The aim is to find the pressure at which the volume per atom of Sr4CdHgGe2 (R-3m) equals 28.73 Å³, within a tolerance of 0.10 Å³. The calculations use PBEsol in VASP. The set of settings at which calculations were possible is limited to 0, 1, 2 and 4 GPa.

Calculated at 4 GPa, the value is 26.32 Å³. The value obtained so far is too low. Since pressure lowers the volume per atom, the next run uses 2 GPa, which gives 27.41 Å³. A straight line through the preceding two runs meets the target at approximately -0.4 GPa. Since 0 GPa is the nearest setting available, the calculation is made there, giving 28.79 Å³. With this result inside the tolerance, the search is complete after three runs.